# Finding the biaxial strain in the (001) plane that gives Ca3PbF8 (Cmmm) the minimum direct gap I want

Which biaxial strain in the (001) plane brings the minimum direct gap of Ca3PbF8 (Cmmm) to 5.158 eV, within 0.010 eV, can be answered with PBE calculations in GPAW 26.7.0, and that is what was done here. The choice is restricted to -3, -1.5, 0, +1.5 and +3 %, since those are the only settings at which runs can be made.

The search begins at +3 %, which gives 4.883 eV. The first run used the setting at the very end of the range, and its result was too low, so the search continued with the settings on the only side left, beginning with 0 %. It gave 5.072 eV. A linear estimate from the last two results points to roughly -1.4 %. Running at -1.5 %, the nearest setting to that, gives 5.141 eV. The change was in the right direction, though not enough of it, so the next run continues to -3 %. The result is 5.190 eV. Since -3 % and -1.5 % are neighbours and their results fall on either side of 5.158 eV, there is no setting left between them to try. Neither is within the tolerance, so the best we can report is -1.5 % with 5.141 eV, along with a linear estimate of about -2.0 % for where the target would be reached.